This search looks for the pressure that brings the density of InGeBiTe4 (I-4m2) to 7.06 g/cm³ within 0.05 g/cm³. All runs use PBEsol in CP2K 2026.2. We can run the calculations at 0, 2, 4, 6 and 8 GPa, and at no other settings.

The search begins at 0 GPa, which gives 6.63 g/cm³. The value so far is too low. Because pressure raises the density, the next run uses 2 GPa, which gives 6.92 g/cm³. The last change moved toward the target without reaching it, and 6 GPa, further on, gives 7.41 g/cm³. From the last two runs, a straight line puts the target at about 3.1 GPa. Closest to that is 4 GPa, with a result of 7.17 g/cm³. The search ends without a setting that meets the tolerance. Results for the neighbouring settings 2 GPa and 4 GPa bracket 7.06 g/cm³, yet both miss it. Closest is 4 GPa, with 7.17 g/cm³, and linear interpolation places the target near 3.1 GPa.